The biaxial strain in the (0001) plane at which GaN (wurtzite) reaches a given band gap

At what biaxial strain in the (0001) plane does the band gap of GaN (wurtzite) come to 2.870 eV, within 0.020 eV? This is answered by calculations with HSE06@PBE, carried out in GPAW. All crystal structures in this set come from an earlier relaxation with PBEsol. The data set contains runs for 0, +0.8, +1.6 and +2.4 %, and for no other settings.

The first setting tried is 0 %, and the result is 3.208 eV. The first run used a setting at one end of the available range, and its value came out too high. Only settings on one side of it remain, so the next run uses +1.6 %. It gives 2.988 eV.

The last two runs define a straight line that meets the target at about +2.46 %. The nearest setting available is +2.4 %, where the calculation gives 2.857 eV. That lies close enough to the target of 2.870 eV, so no further runs are needed.